# Searching over biaxial strain in the (11-20) plane for a target density in LiCo6P4 (P-6m2)

At which biaxial strain in the (11-20) plane does the density of LiCo6P4 (P-6m2) come to 6.61 g/cm³, within 0.01 g/cm³? I answered this with PBE calculations in VASP. The settings are limited to -3, -2, -1 and 0 %, so any run has to use one of them.

The first run, at 0 %, gave 6.53 g/cm³. At this point the result was too low. It is known that stretching a crystal usually lowers its density, and that told me which side to search on. The next setting was −1 %, with a result of 6.61 g/cm³. Since this lies within the tolerance, no further runs were needed. The search took two runs in total.